Which of 10 crystals of the Cu3Au type had a minimum optical phonon frequency of 71 cm⁻¹, within 4 cm⁻¹? To find out, we calculated the minimum optical phonon frequency of one candidate at a time, using LDA in SIESTA 5.4.2.

For each candidate, the volume per atom was available from earlier calculations, and we gathered these values into the table below.

```
candidate  volume per atom (Å³)
Fe3Ge                      11.2
HgPt3                      15.7
VZn3                       12.7
NiCu3                      10.6
Al3Co                      12.9
AgPt3                      15.0
LiAl3                      15.6
AuPt3                      15.1
Pd3Pt                      14.2
InCd3                      20.9
```

We used a trend seen in earlier results for crystals of the Cu3Au type: those with a larger volume per atom mostly had a lower minimum optical phonon frequency. This guided which candidate we picked.

We started with AuPt3. Its minimum optical phonon frequency was 119 cm⁻¹.

Too high. We moved to a crystal with a larger volume per atom and chose HgPt3, at 15.7 Å³. Its result was 107 cm⁻¹.

This was too high, so next we chose a crystal with a larger volume per atom: InCd3, whose volume per atom is 20.9 Å³. It gave 72 cm⁻¹.

This crystal met the target of 71 cm⁻¹ within the tolerance, so we stopped.